Calculations with PBEsol in VASP are used to find the share of P replaced by S at which the maximum gap near the Fermi level of CaCd2P2 (P-3m1) comes to 0.89 eV, within 0.03 eV. The available runs cover 0, 8.33, 16.67 and 25 % and nothing in between.

The first run, at 25 %, gives 0.22 eV. With the first run at an extreme setting already falling short, the search can move in one direction only. It continues with 16.67 % and obtains 0.70 eV.

The direction was right, but the step was too short. A run at 8.33 %, further along, yields 0.71 eV. The last step was in the right direction but too small. Pushing on to 0 % gives 0.89 eV. With the target reached within the tolerance, no further runs are needed. In total the search took four runs.